# Exercise: the share of Ta replaced by Mn that gives Ta (bcc) a chosen lattice parameter a

Exercise: at which share of Ta replaced by Mn does the lattice parameter a of Ta (bcc) reach 3.32 Å, within 0.01 Å? Calculations with PBE in Quantum ESPRESSO answer this. Runs are possible only at 0, 3.12, 6.25 and 12.5 %.

Start at 12.5 %: the result is 3.26 Å. The first run, at an end of the range, falls short, so the remaining candidates all lie on one side of it. The next, 6.25 %, yields 3.29 Å. Drawing a straight line through the last two points puts the target near 0.0 %. We run the nearest setting, 0 %, and get 3.32 Å. Close enough to 3.32 Å, within the tolerance. Done.